# Locating the biaxial strain in its plane that yields a desired band gap for GaSe (single layer)

We determine the biaxial strain in its plane at which GaSe (single layer) attains a band gap of 2.01 eV to within 0.05 eV, using LDA in SIESTA. Only the settings 0, +1, +2 and +4 % are admissible for the calculations.

A first calculation at 0 % returns 2.17 eV. The first run used a setting at one end of the available range and gave a value above the target, so only settings on one side remain. The next run, at +2 %, gives 1.69 eV. From a straight line through the last two runs, the target lies near +0.7 %. Running at the nearest setting, +1 %, yields 1.92 eV. Between the neighbouring settings 0 % and +1 %, the results enclose the target of 2.01 eV without either falling inside the tolerance. The best available value is 1.92 eV, obtained with +1 %. Interpolating linearly, the target would be reached at about +0.6 %.